**A survey of crystals that contain zinc for a target band gap**

Among 13 crystals that contain zinc, we seek one whose band gap is 0.788 eV within 0.070 eV, calculating candidates one by one with LDA in GPAW 26.7.0. The geometries used here are those obtained from an earlier relaxation with PBE.

The mean atomic mass is already known for every candidate and is listed in the following table.

| candidate | mean atomic mass (u) |
|---|---|
| MgZn2O3 (Imm2) | 33.84 |
| ZnPdIr2B2 (Cc) | 96.31 |
| ZnS (zinc blende) | 48.72 |
| ZnPbSe2 (R-3m) | 107.63 |
| ZnGeN2 (Pna2_1) | 41.51 |
| MgZnSiGeO6 (R3) | 28.64 |
| MgZn7O8 (P3m1) | 38.12 |
| Ti2ZnPt (P4mm) | 89.05 |
| Zn2CdSe3 (Cm) | 80.01 |
| ZnSnO2 (P3m1) | 54.02 |
| LiZnSn2 (P-3m1) | 77.44 |
| ZnHg2SeS2 (P3m1) | 101.61 |
| CeYZn2Cu2P4 (Pm) | 61.08 |

Which candidate to try is decided with reference to crystals that contain zinc, for which earlier work shows that a higher mean atomic mass is mostly accompanied by a smaller band gap.

Starting with CeYZn2Cu2P4, one obtains a band gap of 0.000 eV. As the result falls short of the target, the next candidate should have a lower mean atomic mass. MgZn7O8, with 38.12 u, yields 0.822 eV. This crystal therefore meets the requirement, and the search is complete.